For KSrCO3F (P-6m2), we look for the biaxial strain in the (0001) plane giving a minimum direct gap of 4.378 eV, accepting results within 0.006 eV. The calculations use PBEsol in SIESTA 5.4.2. The workflow supports runs at the following settings only: -2, -1, 0, +1 and +2 %.

The first run, at 0 %, gives 4.349 eV. Since the value is too low and one run gives no sense of direction, -2 % is tried next. The result is 4.397 eV.

A straight line through the last two runs reaches the target at about -1.2 %. The nearest available setting is -1 %, which gives 4.376 eV. With this value inside the tolerance, the workflow finishes.